Goal: among 8 crystals of two elements, one with a band gap of 2.43 eV, within 0.20 eV. The band gap is calculated per candidate with PBEsol+D3(BJ) in GPAW. The geometries used here come from earlier relaxations with rev-vdW-DF2. The following table gives the known mean atomic mass for each candidate.

```
candidate  structure  mean atomic mass (u)
Te2S            Fmm2                 95.75
SO2             Aea2                 21.35
HBr           Cmc2_1                 40.46
CdBr2           R-3m                 90.74
HI            Cmc2_1                 63.95
Sb2Se3          Pnma                 96.09
HF            Cmc2_1                 10.00
HCl           Cmc2_1                 18.23
```

For crystals of two elements, earlier results link a higher mean atomic mass to a smaller band gap in most cases. The choice of candidates follows this rule.

1. Starting with Sb2Se3, we get 0.76 eV.
2. This is too low, so the next candidate has a lower mean atomic mass: HI, with 63.95 u. It gives 3.07 eV.
3. Since the value is above the target, the next choice is CdBr2, whose mean atomic mass is higher at 90.74 u. The result is 2.58 eV.

This is the crystal the search was looking for.